**The strain along [1-100] under uniaxial stress that gives Cs3CuO (P6_3/mmc) a chosen uniaxial stress**

Here, PBE+D3(BJ) calculations in SIESTA locate the strain along [1-100] under uniaxial stress that gives Cs3CuO (P6_3/mmc) a uniaxial stress of 0.20 GPa to within 0.02 GPa. Runs are possible at -1, -0.5, +0.5 and +1 % only.

The search begins at −1 %, which yields −0.22 GPa. The current value is too low. It is known that more stretching needs more tensile stress. This points the search to +0.5 %, and the run there gives 0.10 GPa.

The last two runs, joined by a straight line, point to about +0.97 %. The search takes +1 %, the nearest available, and obtains 0.20 GPa. With this result inside the tolerance, the search concludes after three runs.